**Control of volume per atom in Zr2Al (I4/mcm) by biaxial strain in the (001) plane**

This memo describes a search for the biaxial strain in the (001) plane at which Zr2Al (I4/mcm) has a volume per atom of 21.219 Å³, with a tolerance of 0.020 Å³. The calculations use SevenNet-l3i5 in SevenNet. Calculations are available only at the following settings: -1, -0.5, 0, +0.5 and +1 %.

A first calculation at 0 % yields 21.125 Å³. With the result too low, the next setting is chosen on the side indicated by physics: stretching a crystal usually gives it more volume. The run at +0.5 % returns 21.211 Å³. This is within the tolerance of the target, and the search ends.